## Determination of the biaxial strain in the (0001) plane at which NaCoO2 (R-3m) attains a target in-plane stress

Calculations with PET-MAD-S 1.6+D3(BJ) in UPET 0.3.1 were used to find the biaxial strain in the (0001) plane that brings the in-plane stress of NaCoO2 (R-3m) to 7.2 GPa within 0.8 GPa. Calculations are available only at -2, -1, +1 and +2 %.

Starting at -1 %, the calculation gives -3.9 GPa.

It is known that more stretching needs more tensile stress. As the value so far is too low, the next run used +2 % and yielded 7.3 GPa.

The result agrees with the target of 7.2 GPa within the tolerance, so no further runs were made.

Interpolation between the runs places exactly 7.2 GPa at about +1.97 %.